## Looking through crystals that contain yttrium for the required Debye temperature

I have 9 crystals that contain yttrium to choose from, and I want one with a Debye temperature of 664.4 K within 10.0 K. I compute the Debye temperature for one candidate at a time, with MACE-MPA-0 in MACE.

For each candidate, the volume per atom from earlier calculations is listed below.

| candidate | structure | volume per atom (Å³) |
|---|---|---|
| Y6ScGaN8 | P2/m | 13.833 |
| Y2Fe3CoB4 | C222 | 12.276 |
| YSc3Ga2N6 | Cm | 13.877 |
| YAlO3 | R-3 | 11.554 |
| YSc2Al2As5 | R3m | 20.561 |
| LaYNb2O8 | C2 | 13.582 |
| Y2ScInO6 | R3 | 13.690 |
| La2YCu3O6 | C2/m | 17.514 |
| YSc3B8 | P6/mmm | 10.470 |

Among crystals that contain yttrium, earlier results show that a larger volume per atom mostly goes with a lower Debye temperature. I let this guide which candidate to try. The first candidate is Y2ScInO6, with a Debye temperature of 480.8 K. The value is too low. So the next pick is YSc3B8, whose volume per atom is smaller, at 10.470 Å³. It gives 954.1 K. A straight line through the last two results puts the target at a volume per atom of about 12.441 Å³. Of the remaining candidates, Y2Fe3CoB4 comes nearest (12.276 Å³), and it gives 550.5 K. From a linear estimate over the last two runs, the volume per atom should be about 11.766 Å³. The closest remaining candidate is YAlO3 at 11.554 Å³, which gives 566.6 K. The search ends here without a match. Going by my results and the rule that guided the search, the wanted crystal should have a volume per atom from 10.470 Å³ to 11.554 Å³. None of the untried candidates lies in that interval. The nearest I came was 566.6 K, for YAlO3.